This entry records a search for the share of Ge replaced by C at which GeSn (zinc blende) has a lattice parameter a of 5.65 Å, to within 0.06 Å. All runs use PBE in GPAW 26.7.0. The accessible settings are limited to 0, 25, 50, 75 and 100 %, and the answer is therefore confined to these values.

The series began at 75 %, with a result of 5.37 Å. As the value is too low and the direction is not yet known, a second point was calculated at 25 %. The result was 5.93 Å.

According to a linear estimate based on the last two runs, the target lies at about 50 %. The nearest possible setting is 50 %, and it gave 5.64 Å. The result agrees with the target of 5.65 Å within the tolerance, so no further runs are needed. The search took three runs.